Using PBE in CP2K, we look for the biaxial strain in its plane at which ZrHfSnS6 (single layer) reaches an electron affinity of 6.232 eV, allowing a deviation of 0.020 eV. We cannot choose the setting freely, because runs are possible only at -1.2, 0, +1.2 and +2.4 %.

A first calculation at 0 % yields 6.181 eV. We are below the target, and with only one run the way forward is not clear. At -1.2 % the value is 6.092 eV. A linear estimate based on the last two runs places the target at roughly +0.7 %. At +1.2 %, the closest setting we can use, the result is 6.260 eV. The settings 0 % and +1.2 % are neighbours in the available range, and the target of 6.232 eV lies between their results, yet neither result falls within the tolerance. The closer of the two is +1.2 %, with 6.260 eV. A straight line between the two results reaches the target at about +0.8 %.